The question is at which biaxial strain in the (111) plane the Fermi velocity of TaMo (CsCl type) reaches 7.42 ×10⁵ m/s, within 0.01 ×10⁵ m/s. I answer it with PBE calculations in VASP 6.6.1. My calculations are restricted to the settings 0, +0.5, +1 and +1.5 %, so I cannot evaluate any value in between.

Run 1 is at 0 %. It gives 7.51 ×10⁵ m/s. I began at the extreme setting of the range. That result was above the target, which leaves only the settings on one side. With +0.5 % I get 7.44 ×10⁵ m/s.

The last step went the right way, but not far enough. I go on to +1 % and obtain 7.38 ×10⁵ m/s. Between +0.5 % and +1 % there is no further setting to try, and the target of 7.42 ×10⁵ m/s falls between their results. Neither is within the tolerance. Closest: +0.5 %, giving 7.44 ×10⁵ m/s. Linear estimate for the target: about +0.67 %.